Problem: which of 9 films with (11-20) faces that contain tellurium has an ionisation energy of 5.5 eV, within 0.1 eV? The ionisation energy is calculated for one candidate at a time with LDA in SIESTA 5.4.2. Structural relaxation was not part of these runs: it had been done before with PBE.

Before starting, we collect the band gap of each candidate from earlier calculations in a table.

```
candidate,crystal structure,film,band gap (eV)
PtTeSe(11-20),P3m1,3.9 Å,0.569
SnPbTeSe(11-20),R3m,4.5 Å,1.125
ZnTe(11-20),wurtzite,4.3 Å,2.963
MgCdTe2(11-20),P3m1,4.6 Å,2.694
Zn2TeSe(11-20),–,"8 Å, Te at the surface",2.248
InAuTe2(11-20),P3m1,4.6 Å,1.492
Zn2Hg3Te3Se2(11-20),R3m,4.5 Å,1.865
AuGe2SbTe5(11-20),P3m1,4.2 Å,0.264
MgCd2Te3(11-20),P3m1,9.3 Å,1.688
```

Among films with (11-20) faces that contain tellurium, earlier results show that the ionisation energy is mostly higher where the band gap is larger. This rule guides the search.

To start, we take Zn2TeSe(11-20), which gives 5.8 eV. To bring the result down, the search picks a crystal with a smaller band gap: Zn2Hg3Te3Se2(11-20) (1.865 eV). It gives 5.6 eV. Here we have found the crystal in question, and no further run is needed.